At what biaxial strain in the (100) plane does the minimum direct gap of ZnSnF6 (Pm) reach 4.112 eV, within 0.004 eV? Calculations with HSE06@PBE in GPAW are used to answer this. Before these calculations, the structures were relaxed with PBE+D3(BJ). Results can be obtained at -1, 0, +1 and +2 % and at no other setting.

The first calculation, at 0 %, yields 4.087 eV. This is too low, and a single run cannot show which way to move, so a second run is made at -1 %. It gives 4.114 eV. The result meets the target within the tolerance, and the search stops here, after two runs.